## Films that contain gallium with a desired electron affinity

Among 12 films that contain gallium, we seek one with an electron affinity of 4.88 eV ± 0.04 eV, computing candidates in turn with LDA using the unnamed plane-wave code. The mean nearest-neighbour distance of each candidate is known from earlier calculations, as listed below.

```
candidate          crystal structure                    film  mean nearest-neighbour distance (Å)
Al2GaP3(11-20)                  P3m1                   3.8 Å                                2.270
Ga2SbAs(11-20)                     –  8 Å, As at the surface                                2.460
Ga2AsP(11-20)                    R3m                   7.8 Å                                2.337
Ga2O3(001)                      C2/m                  22.3 Å                                1.836
GaIn3Te4(100)                  I-42m                   8.2 Å                                2.814
Ga2BiAs(11-20)                   R3m                   4.2 Å                                2.459
AlGaBiAs(11-20)                  R3m                   8.4 Å                                2.504
GaSb(110)                zinc blende                   4.3 Å                                2.575
Al2Ga2As3P(11-20)                R3m                   7.9 Å                                2.376
GaInSbAs(11-20)                  R3m                   4.3 Å                                2.495
Ga2SbP(11-20)                      –   8 Å, P at the surface                                2.390
Ga5AsP2N2(11-20)                 R3m                   7.2 Å                                2.067
```

Earlier results show that films that contain gallium with a larger mean nearest-neighbour distance mostly have a smaller electron affinity. The selection follows this trend.

We start with Ga2AsP(11-20), whose electron affinity comes out as 4.35 eV.

The value is too low. Ga5AsP2N2(11-20), with a smaller mean nearest-neighbour distance (2.067 Å), gives 4.44 eV.

The result falls short of the target. Next is Ga2O3(001), with a smaller mean nearest-neighbour distance of 1.836 Å, which yields 5.80 eV.

The search ends without a match. The results so far and the guiding rule place the wanted mean nearest-neighbour distance between 1.836 Å and 2.067 Å, but no untried candidate falls in this interval. The closest result is that of Ga5AsP2N2(11-20), at 4.44 eV.